Tuning the lattice parameter c of TaNbC2 (P-6m2) by pressure

Aim of this experiment: find the pressure that brings the lattice parameter c of TaNbC2 (P-6m2) to 5.2561 Å (tolerance 0.0050 Å). Method: r2SCAN, as implemented in GPAW. In this protocol, the allowed settings are fixed to 0, 5, 10 and 20 GPa. Intermediate settings cannot be run.

At 0 GPa, the first calculation gives 5.3495 Å. Known from physics: pressure usually shortens the lattice parameters. With the current value too high, the search moves to 10 GPa and obtains 5.2985 Å.

A straight line through the two latest points gives about 18.3 GPa. We run the nearest available setting, 20 GPa, and get 5.2535 Å. With this, the target of 5.2561 Å is met within the tolerance, and the search stops.